### Adjusting biaxial strain in the (010) plane to reach a target volume per atom in ZrSnO4 (Cmmm)

This section finds the biaxial strain in the (010) plane at which the volume per atom of ZrSnO4 (Cmmm) comes to 11.794 Å³, within 0.030 Å³, using calculations with rigid-ion Morse in LAMMPS. Calculations are available only at -3, -2, -1 and 0 %.

Starting at 0 %, the result is 12.385 Å³. So far the value is too high. It is known that stretching a crystal usually gives it more volume, and this points to −1 % as the next setting. The calculation there gives 12.182 Å³. By a linear estimate from the last two runs, the target lies at about −2.9 %. The closest setting that can be used is −3 %, and it gives 11.788 Å³. This meets the target of 11.794 Å³ within the tolerance, which ends the search.

All the runs described above are collected in the following table, in the order they were carried out.

| strain (%) | volume per atom (Å³) |
|---|---|
| 0 | 12.385 |
| −1 | 12.182 |
| −3 | 11.788 |